TaNbAsP (Imm2): control of the mean nearest-neighbour distance by variation of the pressure

The pressure at which the mean nearest-neighbour distance of TaNbAsP (Imm2) reaches 2.5245 Å, within 0.0020 Å, is determined from calculations with LDA in VASP 6.6.1. Runs can be carried out at 0, 2.5, 5, 7.5 and 10 GPa and at no other settings.

At 5 GPa, a value of 2.5121 Å is obtained. It is known that pressure usually brings the atoms closer together. With the value so far too low, 2.5 GPa was therefore calculated next, giving 2.5210 Å. The change moved the result towards the target without reaching it, so the setting is advanced further to 0 GPa. This gives 2.5305 Å. The results for 0 GPa and 2.5 GPa, two adjacent settings, lie on either side of 2.5245 Å, and both lie outside the tolerance. 2.5 GPa gives the closest value, 2.5210 Å. A linear estimate between the two results places the target at about 1.6 GPa.

The calculations discussed in this section are collected below, listed in the order in which they were made.

```
pressure (GPa)  mean nearest-neighbour distance (Å)
5                                            2.5121
2.5                                          2.5210
0                                            2.5305
```